# The density of Ge5SnN8 (Pm) as a function of biaxial strain in the (100) plane

For Ge5SnN8 (Pm), we seek the biaxial strain in the (100) plane at which the density equals 5.189 g/cm³ within 0.006 g/cm³, using PBE calculations in the unnamed code. For reference, the available settings are -1, -0.5, 0, +0.5 and +1 %, and no others.

We begin at 0 %, which gives 5.252 g/cm³.

So far the result is too high, and stretching a crystal usually lowers its density. The search therefore continues with +1 %, and the value becomes 5.191 g/cm³. This falls within the tolerance, so the search is complete.